## Finding a crystal with a chosen density among crystals that contain oxygen

Among 8 crystals that contain oxygen, we look for one with a density of 3.730 g/cm³ within 0.100 g/cm³, calculating the density with PET-OMat-S in UPET 0.3.1 for one candidate at a time.

The table below lists the known mean atomic mass of every candidate.

| candidate | mean atomic mass (u) |
|---|---|
| NbVGa2Pb4O12 (I4/mmm) | 65 |
| Sr3Zr2O7 (I4/mmm) | 46 |
| ScGaO3 (R-3) | 33 |
| KTi2AlO6 (P4/mmm) | 26 |
| Sr2MnCoO6 (Fm-3m) | 39 |
| Ca4Mn2Al2O11 (P4/mmm) | 26 |
| Zr2TaNbO8 (P-4m2) | 49 |
| RbSrLaTeO6 (F-43m) | 54 |

Earlier results for crystals that contain oxygen show that those with a higher mean atomic mass mostly have a higher density. This guides the choice of candidates.

The search starts at ScGaO3, whose density is 4.905 g/cm³. Since the result is too high, the next candidate has a lower mean atomic mass. We choose KTi2AlO6 (26 u) and obtain 3.707 g/cm³. This crystal is the one the search looks for, so it ends here.